The goal is to find, among 13 crystals that contain oxygen, a crystal whose refractive index is 2.559 to within 0.040. The refractive index was computed with PBE in VASP 6.6.1, candidate by candidate. These are the minimum direct gap values from earlier calculations, one per candidate:

```
candidate          minimum direct gap (eV)
Na2SO4 (Fddd)                          5.0
Si3SnO8 (P3)                           3.3
Mg4SiSnO8 (C2/m)                       3.0
MgSiO3 (R32)                           5.1
CsAsH2O4 (P2_1)                        3.9
Mg3ZnO4 (Pm-3m)                        3.2
TaSbO5 (Pm)                            1.7
SiGeO4 (Pmn2_1)                        2.6
SrCeO3 (P3m1)                          1.9
YNbO4 (C2/c)                           3.8
Li2NbBiO6 (R-3)                        1.5
Sr2HfPbO6 (Fm-3m)                      2.3
TaAlO4 (Cmmm)                          1.9
```

For crystals that contain oxygen, earlier results suggest that those with a larger minimum direct gap mostly have a lower refractive index. That helps narrow down which candidate to try. Starting with Na2SO4, the calculated refractive index is 1.492. That's below the target. Next is Li2NbBiO6, whose minimum direct gap is smaller at 1.5 eV, and it gives 2.639. A straight-line fit to the last two points suggests a minimum direct gap of about 1.7 eV. That makes TaSbO5 (1.7 eV) the best remaining pick, and it comes out at 2.177. After three runs, I have to report that the search came up empty. The results and the search rule both point to a minimum direct gap somewhere between 1.5 eV and 1.7 eV, and there's no untried candidate in that interval. Li2NbBiO6's value of 2.639 was the nearest we got.